Determination of the biaxial strain in the (001) plane yielding a specified volume per atom for YAl2 (cubic Laves)

For YAl2 (cubic Laves), the biaxial strain in the (001) plane that brings the volume per atom to 20.08 Å³ within 0.03 Å³ was sought through calculations with PET-MAD-S 1.6 in UPET. Calculations can be performed only at the following settings: -1, -0.5, 0, +0.5 and +1 %.

A first run was made at 0 % and gave 20.28 Å³. Because stretching a crystal usually gives it more volume, a value that is too high indicates on which side the next setting should lie. Accordingly, -1 % was tried, with a result of 19.93 Å³.

A linear estimate from the last two runs places the target near -0.57 %. The run was made at -0.5 %, the closest setting available, and gave 20.10 Å³. This lies within the tolerance, and the search was ended after three runs.